We determine at what share of Si replaced by In the distance to the site's neighbours of Mo2Si3Ge (Amm2) comes to 2.7416 Å within a tolerance of 0.0050 Å. The calculations are carried out with PBEsol in VASP. Runs are available at 0, 5.56, 8.33 and 16.67 % and at no other setting.

The search opens with a run at 5.56 %, which gives 2.7188 Å. The result lies below the target. One run alone does not reveal the direction in which to move, so we try 0 % next and obtain 2.6319 Å.

The previous step led in the wrong direction. We therefore continue at 8.33 %, on the opposite side, where the result is 2.7219 Å. The last step went in the right direction but not far enough, so we continue further to 16.67 %, which gives 2.7391 Å. Since this falls inside the tolerance, the search ends, after four runs in total.